Reaching a chosen density in Fe2NiPdPt2 (Cm) by adjusting the strain along [100] under uniaxial stress

This work finds, by EAM calculations with LAMMPS, the strain along [100] under uniaxial stress for which the density of Fe2NiPdPt2 (Cm) equals 14.284 g/cm³ to within 0.007 g/cm³. We considered exclusively the values 0, +1.2, +2.4 and +3.6 %.

We start at 0 % and obtain 14.374 g/cm³. Because stretching a crystal usually lowers its density, a result that is too high points to +1.2 % as the next setting. This run gives 14.337 g/cm³. Next comes +2.4 %, the setting closest to the linear estimate of about +2.9 %. It gives 14.300 g/cm³. Since the previous step did not go far enough, +3.6 % is tried and returns 14.263 g/cm³. For the target of 14.284 g/cm³, the two neighbouring settings +2.4 % and +3.6 % give results on either side, both outside the tolerance. Closest among them is +2.4 %, with 14.300 g/cm³. Drawing a straight line between the two results gives about +2.9 %.

All runs described above are listed below in the order in which they were performed.

```json
[
  {"strain (%)": 0, "density (g/cm³)": 14.374},
  {"strain (%)": 1.2, "density (g/cm³)": 14.337},
  {"strain (%)": 2.4, "density (g/cm³)": 14.300},
  {"strain (%)": 3.6, "density (g/cm³)": 14.263}
]
```